## Formation energy across crystals that contain hafnium: finding a crystal with a set value

The task is to find, among 13 crystals that contain hafnium, a crystal whose formation energy is -1.4794 eV/atom within 0.1000 eV/atom. Each candidate is computed in turn with PBEsol in Quantum ESPRESSO.

From earlier calculations we already have the mean nearest-neighbour distance for every candidate:

```
candidate   structure  mean nearest-neighbour distance (Å)
Hf2Ta2NbC5       R-3m                                2.242
BaHf2O5          C2/m                                2.085
HfTi4CN4          R3m                                2.134
Hf2Si3GeN8         Cm                                1.864
HfWMo2N2         P4mm                                2.154
HfTaW2Mo2        Imm2                                2.776
Hf2GeN4           R3m                                1.971
Hf2CoCu        P4/mmm                                2.727
HfMoGe           I4mm                                2.745
HfGeO4         I4_1/a                                1.838
Hf2Nb2AlN5     I4/mmm                                2.125
KHf2BiO6         Amm2                                2.126
ZrHfO4       P2_12_12                                2.031
```

Earlier results for crystals that contain hafnium show that those with a larger mean nearest-neighbour distance mostly have a higher formation energy. This guides the choice of the next candidate.

1. Starting with HfGeO4, the calculation gives a formation energy of -2.7271 eV/atom.
2. As the value falls short of the target, the next candidate should have a larger mean nearest-neighbour distance. This is HfWMo2N2, at 2.154 Å, which gives -0.7635 eV/atom.
3. Drawing a straight line through the last two points suggests a mean nearest-neighbour distance of roughly 2.039 Å. We take ZrHfO4, with 2.031 Å, and obtain -3.5354 eV/atom.
4. From a linear estimate, the target corresponds to a mean nearest-neighbour distance near 2.122 Å. The closest remaining crystal is Hf2Nb2AlN5, at 2.125 Å, and its result is -1.4785 eV/atom.

With this crystal the search ends after four runs.